Locating the pressure that sets the lattice parameter a of TaC (P3m1)

The aim was to find the pressure that brings the lattice parameter a of TaC (P3m1) to 3.3851 Å, within 0.0020 Å. The calculations used PET-MAD-S 1.6 in UPET 0.3.1. The calculations are limited to 0, 2, 4, 6 and 8 GPa.

A first calculation at 0 GPa yielded 3.4184 Å.
So far the result is too high. It is known that pressure usually shortens the lattice parameters. The search therefore moves to 4 GPa. There the value is 3.4016 Å.
A straight line through the last two runs reaches the target at about 7.9 GPa. The nearest available setting is 8 GPa, which gave 3.3862 Å.
This lies within the tolerance of the target value. No further runs are needed.

All runs are collected in the following table in chronological order.

```json
[
  {"pressure (GPa)": 0, "a (Å)": 3.4184},
  {"pressure (GPa)": 4, "a (Å)": 3.4016},
  {"pressure (GPa)": 8, "a (Å)": 3.3862}
]
```